## Finding the biaxial strain in the (100) plane that gives MgZn2O3 (I-4m2) a chosen density

We want the biaxial strain in the (100) plane that brings the density of MgZn2O3 (I-4m2) to 4.846 g/cm³, to within 0.008 g/cm³. Calculations with LDA in CP2K are used to find it. Runs are limited to -1, 0, +1 and +2 %, and no other setting can be chosen.

We start at +2 % and obtain 4.747 g/cm³. The current value is too low. Since stretching a crystal usually lowers its density, the next setting has to lie on the side that corrects this, which is +1 %. It gives 4.798 g/cm³. The linear estimate from the last two runs is about +0.1 %, so the next run is at 0 %, the nearest available setting. It gives 4.851 g/cm³. Since this is close enough to 4.846 g/cm³, within the tolerance, no further runs are needed. The search took three runs in total.

All runs described so far are summarized below, listed in the order they were performed.

```
strain (%)  density (g/cm³)
2                     4.747
1                     4.798
0                     4.851
```